Using MACE-MPA-0 in MACE, we calculate the Debye temperature of 8 crystals of space group Cmc2_1 that contain silicon one at a time until one reaches 580.60 K, within 20.00 K. Each candidate has already had its volume per atom calculated, and these earlier results are summarised below.

```
candidate	volume per atom (Å³)
ZrTa3Si4	15.719
ZrHf3Si4	17.152
ZrTi3Si4	15.588
Si2N2O	12.196
Si3SnC2	14.617
Sc2SiO5	11.709
SiSn2C3	14.236
Si3N2O3	9.412
```

For crystals of space group Cmc2_1 that contain silicon, earlier results indicate that the volume per atom and the Debye temperature mostly move in opposite directions, with a larger volume per atom going with a lower Debye temperature. We let this guide the search. Beginning with ZrHf3Si4, we find a Debye temperature of 436.24 K. The value is too low. A smaller volume per atom should help, so we take ZrTi3Si4, whose volume per atom is 15.588 Å³, and obtain 573.31 K. The search is thus finished after two runs, since this crystal is the one we set out to find.